Which of 16 crystals of four elements reaches a maximum zone-centre phonon frequency without LO shift of 456.86 cm⁻¹, within 20.00 cm⁻¹? We compute candidates one by one using PET-MAD-S 1.6 in UPET. For each candidate, the bulk modulus is already known from earlier calculations. The table collects these values.

```
candidate,structure,bulk modulus (GPa)
Ga5SbAs2P2,Cm,65
AlGa4Sb4As,Cm,52
MgInS2I,P2/m,34
ZrTi2NbSi8,Amm2,132
Cd5TeSe2S2,I4mm,57
Ag3Bi2PSe6,P-3m1,61
AlCuSeS,R3m,60
YScAlN3,P3m1,189
Mg2Hg4Se3S3,P3m1,50
Hf2NbC2N,P3m1,240
YGaIn4N6,Cm,137
Pt2TeSe2S,Cm,39
BaSrLi2Br6,P4/mmm,32
LaSc2S4Cl,P4/mmm,56
CdSnTeSe,P3m1,32
Ga3In2SbAs4,R3m,55
```

Among crystals of four elements, a higher bulk modulus mostly goes with a higher maximum zone-centre phonon frequency without LO shift, according to earlier results. The search uses this to pick candidates.

BaSrLi2Br6 goes first, with a maximum zone-centre phonon frequency without LO shift of 341.03 cm⁻¹.

Since the value is too low, we try Ga5SbAs2P2, which has a higher bulk modulus (65 GPa). Result: 350.33 cm⁻¹.

We need a higher value and turn to ZrTi2NbSi8, with a higher bulk modulus of 132 GPa. It returns 457.34 cm⁻¹.

Target reached: ZrTi2NbSi8 gives 457.34 cm⁻¹, after three runs.